The aim is to find the biaxial strain in the (100) plane at which the in-plane stress of YSc2AlN4 (Cm) reaches 4.543 GPa, within 0.600 GPa. Calculations with PBEsol in VASP are used. Calculations are available only at -1.5, -0.75, +0.75 and +1.5 %.

A first run at +0.75 % gives 3.119 GPa.

The result so far is too low. The search continues on the side indicated by the fact that more stretching needs more tensile stress, with +1.5 % giving 6.035 GPa.

Settings +0.75 % and +1.5 % are neighbours, and their results lie on either side of the target, 4.543 GPa. Neither is within tolerance, so no setting qualifies. The closest result is 3.119 GPa, for +0.75 %, and a straight line between the two reaches the target at about +1.12 %.